## Finding the pressure at which MoS2 (R3m) reaches a chosen density

At what pressure does the density of MoS2 (R3m) come to 4.980 g/cm³, within 0.030 g/cm³? Calculations with PET-MAD-S 1.6+D3(BJ) in UPET 0.3.1 will settle this. It is worth stating the constraint explicitly: the only settings available for runs are 0, 2, 4 and 6 GPa.

A first run at 2 GPa yields 5.177 g/cm³. The value so far is too high. Since pressure raises the density, the next setting should lie on the side this indicates, and so we take 0 GPa, which gives 4.973 g/cm³. The value at 0 GPa, 4.973 g/cm³, meets the target of 4.980 g/cm³, so we stop after two runs. An interpolation between the runs places exactly 4.980 g/cm³ at roughly 0.07 GPa.